**Adjusting volume per atom to reach a target pressure in BP (zinc blende)**

For BP (zinc blende), the volume per atom is varied until the pressure comes to -2.1 GPa within 0.9 GPa, with each run calculated by r2SCAN0 in VASP. The available settings are 10.981, 11.214, 11.671 and 12.149 Å³, and runs at settings in between are not possible.

At 10.981 Å³, the first result is 9.1 GPa.

The value so far is too high. Because a smaller volume means a higher pressure, the next run uses 11.671 Å³, which gives -2.7 GPa.

Being within the tolerance, this result concludes the search.